### Finding the pressure that gives VSnS4 (Cmmm) a target density

For VSnS4 (Cmmm) we ask which pressure gives a density of 4.065 g/cm³ within 0.005 g/cm³. The answer comes from a series of AM05 calculations carried out in SIESTA. The available settings are 0, 0.5, 1, 1.5 and 2 GPa, and no others can be used for a run.

The first run, at 2 GPa, gives 4.089 g/cm³. So far the result is too high. We know that pressure raises the density, and this tells us which side to move to. The next setting is 1 GPa, and it gives 4.042 g/cm³.

Drawing a straight line through the last two points, we expect the target at about 1.49 GPa. At 1.5 GPa, the nearest setting we can use, the result is 4.066 g/cm³. Since this lies within the tolerance, we stop here.